Strain along [111] under uniaxial stress needed for a target mean nearest-neighbour distance in BeS (zinc blende)

At which strain along [111] under uniaxial stress does the mean nearest-neighbour distance of BeS (zinc blende) reach 2.099 Å, within 0.001 Å? Calculations with PBEsol in Quantum ESPRESSO answer this. Values are available at -3, -1.5, 0, +1.5 and +3 %. Other settings have no entries.

First run: at 0 %, 2.094 Å. So far the result is too low. We know that stretching a crystal usually moves its atoms apart. This points to +1.5 %, which gives 2.097 Å. The last two runs give a linear estimate of about +2.5 %. The next run is at +3 %, the nearest available setting. It gives 2.099 Å. This matches the target of 2.099 Å within the tolerance. The search stops after three runs.